This entry records a search among 12 films that contain sodium for a minimum direct gap of 3.0 eV, within 0.1 eV. I run r2SCAN in VASP 6.6.1 for one candidate at a time.

I list the mean nearest-neighbour distance of each candidate here, as known from earlier calculations.

\begin{tabular}{lrrr}
\hline
candidate & crystal structure & film & mean nearest-neighbour distance (Å) \\
\hline
Na3Bi(0001) & P6\_3/mmc & 19.2 Å & 3.1487 \\
NaBF4(100) & Cmcm & 6.8 Å & 1.5468 \\
NaBrO3(001) & P2\_13 & 13.3 Å & 1.8046 \\
Na4ZnCdS4(001) & I222 & 21.8 Å & 2.5491 \\
KNaTe(001) & Pnma & 4.6 Å & 3.1283 \\
Na3SbS4(001) & I-43m & 17.8 Å & 2.5610 \\
Cs2NaInCl6(110) & Fm-3m & 14.8 Å & 2.7571 \\
Na2TeO3(100) & Pma2 & 15.9 Å & 2.0290 \\
NaSbO2(001) & C2/c & 4.4 Å & 2.0193 \\
NaYbS2(11-20) & R-3m & 5.8 Å & 2.6387 \\
Na3PN2O6(010) & Imm2 & 10.5 Å & 1.6017 \\
NaTaN2(11-20) & R-3m & 9.3 Å & 2.0824 \\
\hline
\end{tabular}

In earlier results for films that contain sodium, the mean nearest-neighbour distance and the minimum direct gap mostly move in opposite directions, with a larger mean nearest-neighbour distance usually meaning a smaller minimum direct gap. This guides my choice. For Na3SbS4(001), the first candidate, I get 2.5 eV. Too low, so I move to a smaller mean nearest-neighbour distance and pick Na4ZnCdS4(001) (2.5491 Å). The result is 2.7 eV. The result is too low. Next is NaTaN2(11-20), whose mean nearest-neighbour distance is smaller at 2.0824 Å, and it gives 1.9 eV. The rule of thumb fails for NaTaN2(11-20): the result moved away from the target. Clearly the mean nearest-neighbour distance is not all that matters. I keep searching. To bring the value up I go to a smaller mean nearest-neighbour distance: NaBrO3(001) at 1.8046 Å gives 5.0 eV. Drawing a straight line through the two most recent results, the target corresponds to a mean nearest-neighbour distance of roughly 1.9838 Å. Of the candidates left, NaSbO2(001) (2.0193 Å) is nearest, and its result is 3.0 eV. The result is close enough to 3.0 eV, which makes this the crystal I was after.